### Finding a crystal with the right effective electron mass among crystals of space group P4/mmm

The question here is which of 10 crystals of space group P4/mmm has an effective electron mass of 0.245 mₑ, within 0.020 mₑ. We calculate the effective electron mass one candidate at a time with revTPSS in VASP. The geometry of each crystal comes from an earlier relaxation with r2SCAN. Each candidate's band gap is already known from earlier calculations, and the table collects them:

```
candidate      band gap (eV)
BaCaSn2O6              1.498
BaSn2PbO6              1.402
SrCaHf2O6              3.818
KLaSn2O6               1.724
SrMgSe2                1.167
SrCaZr2O6              3.437
Ba4ZrHf2TiO12          2.484
CaMgS2                 2.423
Ba2TiPbO6              0.917
NaLaZr2O6              3.262
```

Earlier results for crystals of space group P4/mmm show that those with a larger band gap mostly have a larger effective electron mass, and we use this to guide the choice.

First up is SrCaHf2O6, with an effective electron mass of 0.475 mₑ. The result exceeds the target, so a smaller band gap is needed. CaMgS2 has 2.423 eV and gives 0.340 mₑ. The linear estimate from the last two results is a band gap of about 1.441 eV. We take BaSn2PbO6 (1.402 eV), the closest one left, and get 0.233 mₑ. This is the one, so we stop the search here.